The search covers 11 crystals that contain tin, with a Fermi velocity of 13.304 ×10⁵ m/s, within 0.300 ×10⁵ m/s, as the aim. One candidate at a time is calculated with PBEsol in VASP.

Earlier calculations supply the mean nearest-neighbour distance of the candidates, which the table below collects.

<table>
<tr><th>candidate</th><th>mean nearest-neighbour distance (Å)</th></tr>
<tr><td>InCuSn (Cm)</td><td>2.667</td></tr>
<tr><td>YPt2Sn (Heusler)</td><td>2.913</td></tr>
<tr><td>Ag2AuSn (P4/mmm)</td><td>2.915</td></tr>
<tr><td>ZrMoSnC (Pmm2)</td><td>2.247</td></tr>
<tr><td>InSn (CsCl type)</td><td>3.237</td></tr>
<tr><td>AuSn2 (fluorite)</td><td>2.892</td></tr>
<tr><td>NiSnTe2 (R-3m)</td><td>2.752</td></tr>
<tr><td>HgSnN2 (R3m)</td><td>2.108</td></tr>
<tr><td>SiSn2C (R3m)</td><td>2.151</td></tr>
<tr><td>Pd3Sn (I4/mmm)</td><td>2.781</td></tr>
<tr><td>TiSnO (P3m1)</td><td>2.310</td></tr>
</table>

In crystals that contain tin, as earlier results show, the Fermi velocity mostly rises with the mean nearest-neighbour distance, being higher where the mean nearest-neighbour distance is larger, and the choice follows this.

The calculation for YPt2Sn, taken first, yields 7.401 ×10⁵ m/s. This result is too low, so a crystal with a larger mean nearest-neighbour distance is taken next: InSn, with a mean nearest-neighbour distance of 3.237 Å. It gives 13.341 ×10⁵ m/s. The crystal sought is thus found, its value meeting the target of 13.304 ×10⁵ m/s within the tolerance.